**Locating the shear strain between [001] and [110] that yields the required band gap in TiCoAs (half-Heusler)**

This entry records a search for the shear strain between [001] and [110] that brings the band gap of TiCoAs (half-Heusler) to 1.28 eV, with a tolerance of 0.01 eV. Each run uses PBEsol in CP2K. Calculations are available only at 0, +1.5, +3 and +4.5 %.

The first run, at 0 %, gives 1.37 eV. A value above the target from the first run, taken at an end of the range, leaves only one direction open. Next in that direction is +1.5 %, with a result of 1.34 eV.

On a linear estimate from the two latest runs, the target lies near +4.5 %. The nearest setting is +4.5 %, giving 1.22 eV. The last two runs, joined by a straight line, reach the target at approximately +3.0 %. The next run is therefore at +3 %, which gives 1.28 eV. The result is within the tolerance, and no further runs are needed.